## Screening crystals that contain magnesium by transverse speed of sound

The task is to find, among 11 crystals that contain magnesium, a crystal with a transverse speed of sound of 3.126 km/s, to within 0.070 km/s. Each candidate is calculated separately with MACE-MPA-0 in MACE 0.3.16.

Known values of the volume per atom from earlier calculations are given for all candidates in the table below.

| candidate | volume per atom (Å³) |
|---|---|
| MgCdTe2 (I-42d) | 35.7 |
| Mg3SnSe4 (Pm-3m) | 22.9 |
| MgAl10In (C2/m) | 17.6 |
| Mg2Co2N (P4/mmm) | 12.9 |
| MgGeN2 (P3m1) | 12.5 |
| Mg4Zn3O7 (R3m) | 9.9 |
| MgZnSnO4 (Pmc2_1) | 11.9 |
| MgZnSnO4 (Imma) | 11.8 |
| Mg2Zn2CdS5 (Imm2) | 22.5 |
| MgFeS2O8 (Amm2) | 12.0 |
| MgCo6Sn6 (P6/mmm) | 16.2 |

Earlier results for crystals that contain magnesium show that those with a larger volume per atom mostly have a lower transverse speed of sound. This guides the choice of the next candidate.

The search begins with Mg2Zn2CdS5, which gives 2.590 km/s. The result falls short of the target. We pick a crystal with a smaller volume per atom, MgAl10In at 17.6 Å³, and obtain 2.576 km/s. The rule of thumb fails for MgAl10In, whose result moved away from the target. Since the volume per atom is not the only factor, we keep searching. We need a higher value and therefore a smaller volume per atom. The next candidate, MgFeS2O8 (12.0 Å³), yields 3.424 km/s. The last two results, joined by a straight line, point to a volume per atom near 14.0 Å³. Running Mg2Co2N, whose volume per atom of 12.9 Å³ is the nearest among those left, gives 3.102 km/s. With this result the target of 3.126 km/s is met, and the search among the crystals is complete.